The search is for one of 15 crystals of space group P4/mmm with a density of 4.33 g/cm³, give or take 0.20 g/cm³. Each candidate is calculated in turn with MACE-MPA-0 in MACE 0.3.16. What we already know is the mean atomic mass of each crystal:

\begin{tabular}{lr}
\hline
candidate & mean atomic mass (u) \\
\hline
Mg2TiGeO6 & 26.5 \\
Al4CuPt & 61.1 \\
Fe3Co2Ni & 57.3 \\
YSc2InN4 & 43.7 \\
Ba2ScBiO6 & 62.5 \\
Li2ZnSeO & 34.8 \\
InAgPt6 & 174.1 \\
V13Co3 & 52.4 \\
TiRuPb2O6 & 65.9 \\
Al4CuAg & 46.6 \\
La2VCrO6 & 47.7 \\
Ca2TaSbO6 & 47.9 \\
Al2Cu & 39.2 \\
KTi2BiSe6 & 81.8 \\
Lu8Te3SO8 & 97.1 \\
\hline
\end{tabular}

Previous results give us a rule of thumb for crystals of space group P4/mmm. When their mean atomic mass is higher, their density is mostly higher too, and this guides the choice.

1. The first candidate is La2VCrO6, with a density of 6.46 g/cm³.
2. The value lies above the target. A crystal with a lower mean atomic mass should help, so Mg2TiGeO6 (26.5 u) is next, giving 4.06 g/cm³.
3. The last two results, joined by a straight line, reach the target at a mean atomic mass of about 28.9 u. Among the remaining crystals, Li2ZnSeO is nearest with 34.8 u, giving 4.39 g/cm³.

With this result, the search is over: this is the crystal we wanted, found after three runs.